We look for a crystal among 12 crystals with the cubic perovskite structure with an elastic constant C11 of 353.15 GPa. A deviation of up to 10.00 GPa is accepted. Each candidate is calculated separately with SevenNet at the SevenNet-0 level. Earlier calculations cover the formation energy of each candidate. The values are collected in this table.

| candidate | formation energy (eV/atom) |
|---|---|
| BaRuO3 | −1.76 |
| MgTaO3 | −2.23 |
| SrPbO3 | −1.64 |
| CsTlBr3 | −1.24 |
| TaCdO3 | −2.02 |
| TaHgO3 | −1.91 |
| CsSrH3 | −0.42 |
| CsBaH3 | −0.38 |
| RuPbO3 | −0.93 |
| ScInO3 | −1.82 |
| CsCdBr3 | −1.36 |
| TaZnO3 | −1.93 |

Earlier results for crystals with the cubic perovskite structure show a trend. Those with a higher formation energy mostly have a lower elastic constant C11. We use this to guide the choice. For TaCdO3, the first candidate, we get 304.72 GPa. Too low. We move to a lower formation energy and try MgTaO3 (−2.23 eV/atom). The result is 359.60 GPa. This is the crystal the search was after. It took two runs to find it.